RbYS2 (R-3m): the biaxial strain in the (11-20) plane needed for a target maximum zone-centre phonon frequency without LO shift

Target: a maximum zone-centre phonon frequency without LO shift of 259 cm⁻¹, within 1 cm⁻¹, for RbYS2 (R-3m). Setting varied: biaxial strain in the (11-20) plane. Method: PBE in VASP 6.6.1. Calculations are available only at -2, -1, 0, +1 and +2 %.

Run one, at 0 %: 263 cm⁻¹.

Above the target, and with one run the way to go is unclear. The run at -2 % gives 270 cm⁻¹.

A straight line through the last two runs reaches the target at about +1.1 %. The nearest available setting, +1 %, gives 259 cm⁻¹.

This is within the tolerance, so the search ends.